**Finding a crystal with a chosen formation energy among crystals of space group Cmcm that contain nitrogen**

The task is to pick from 8 crystals of space group Cmcm that contain nitrogen the one whose formation energy comes within 0.030 eV/atom of -1.490 eV/atom. Calculations with PBEsol in the unnamed plane-wave code are run for one candidate at a time.

The volume per atom of every candidate is already known from earlier calculations, and the values are collected in the following table.

| candidate | volume per atom (Å³) |
|---|---|
| Zr2HfAlN | 16.861 |
| HfTi2AlN | 14.500 |
| Zr3AlN | 17.073 |
| Ca2InN | 21.324 |
| Ca2AuN | 19.123 |
| Ge3N2O3 | 10.733 |
| Hf3AlN | 16.351 |
| Hf3N2O3 | 13.817 |

Among crystals of space group Cmcm that contain nitrogen, earlier results show that a larger volume per atom mostly goes with a higher formation energy. This trend helps us decide which candidate to try next.

1. First we calculate Hf3AlN and obtain a formation energy of -1.023 eV/atom.
2. We are above the target and therefore move to a smaller volume per atom. For Hf3N2O3, at 13.817 Å³, we find -2.758 eV/atom.
3. From a linear estimate through the last two results, the target should lie at a volume per atom near 15.669 Å³. Of the candidates still open, HfTi2AlN at 14.500 Å³ is nearest. It gives -1.063 eV/atom.

We now check whether any candidate remains worth computing. The results collected so far, interpreted through the rule that guided the search, indicate that the wanted crystal has a volume per atom between 13.817 Å³ and 14.500 Å³. Among the untried candidates there is none with a volume per atom in that range, so the search for -1.490 eV/atom ends here after three runs. The closest value we reached was -1.063 eV/atom, belonging to HfTi2AlN.